The question addressed was at what pressure the lattice parameter c of Ge2PbC (P3m1) would be 8.38 Å, with a tolerance of 0.01 Å. It was answered by a series of rev-vdW-DF2 calculations in VASP. Only the settings 0, 2, 4 and 6 GPa were accessible to the calculations.

The first run, at 0 GPa, gave 8.57 Å.

The current value was too high, and because pressure usually shortens the lattice parameters, the search turned to the side this implied. At 4 GPa the result was 8.38 Å. The value was within the tolerance, so the search concluded after two runs.